## Finding the share of Ga replaced by Al that gives GaAs (zinc blende) a chosen heat capacity at 300 K

At which share of Ga replaced by Al does the heat capacity at 300 K of GaAs (zinc blende) come to 22.54 J/(K·mol of atoms), within 0.06 J/(K·mol of atoms)? We determine this with PBEsol in VASP 6.6.1. Only the settings 0, 25, 50, 75 and 100 % are open to calculation.

Our first run uses 100 % and returns 22.12 J/(K·mol of atoms). A first result below the target at the outermost setting leaves only one direction open. The search therefore turns to 50 % and finds 22.72 J/(K·mol of atoms). From a linear estimate through the last two runs, the target lies at about 65 %. The closest setting we can use is 75 %, which gives 22.42 J/(K·mol of atoms). The search ends without a match. Between 50 % and 75 % the results pass 22.54 J/(K·mol of atoms), but neither is close enough. The best of them is 75 %, which gives 22.42 J/(K·mol of atoms). Interpolating linearly between the two results gives roughly 65 % for the target.